Searching among films that contain lithium for a given ionisation energy

Which of 8 films that contain lithium has an ionisation energy of 7.20 eV, within 0.10 eV? To answer this, we calculate the ionisation energy of one candidate after another with MS2 in GPAW. The geometries were not optimized anew: they had been relaxed beforehand with PBEsol. Earlier work has established the band gap of all candidates. The values are as follows.

| candidate | crystal structure | film | band gap (eV) |
|---|---|---|---|
| NaLi2H3(10-10) | P-3m1 | 13.1 Å | 3.31 |
| Li2BrCl(11-20) | P3m1 | 16.0 Å | 5.98 |
| Li2IBr(11-20) | – | 8 Å, I at the surface | 5.31 |
| CsLi2Cl3(110) | Cmcm | 7.3 Å | 6.07 |
| LiAgCl2(110) | P4/mmm | 10.7 Å | 1.78 |
| KNaLi2Te2(110) | Pmma | 9.3 Å | 2.53 |
| Li2BrF(11-20) | – | 8 Å, F at the surface | 5.46 |
| LiBr(11-20) | – | 8 Å, Br at the surface | 5.82 |

Since earlier results for films that contain lithium show that a larger band gap mostly accompanies a higher ionisation energy, we let the band gap guide the choice.

For Li2IBr(11-20), the first candidate, the ionisation energy is found to be 7.04 eV. As the result is too low, we proceed to Li2BrF(11-20), whose band gap of 5.46 eV is larger. The calculation gives 6.60 eV. The rule of thumb fails for Li2BrF(11-20), whose result lies further from the target. Other factors besides the band gap must play a part. We continue the search. Since the value is too low, the next candidate should have a larger band gap. We choose CsLi2Cl3(110) (6.07 eV), which gives 7.16 eV. This crystal is therefore the one sought, and the search ends here.